The pressure is adjusted until the mean nearest-neighbour distance of CoNiSi4 (P4/mmm) lies within 0.002 Å of 2.312 Å. Each run uses CHGNet 0.3.0 as implemented in the chgnet package. The available runs cover the settings 0, 1.5, 3 and 6 GPa. No other setting can be run.

The search begins at 0 GPa, which gives 2.321 Å.

The last result was too high. The correction follows from the fact that pressure usually brings the atoms closer together. The next run was made at 1.5 GPa. This gave 2.311 Å. With this result, the target of 2.312 Å is met within the tolerance. The search is complete.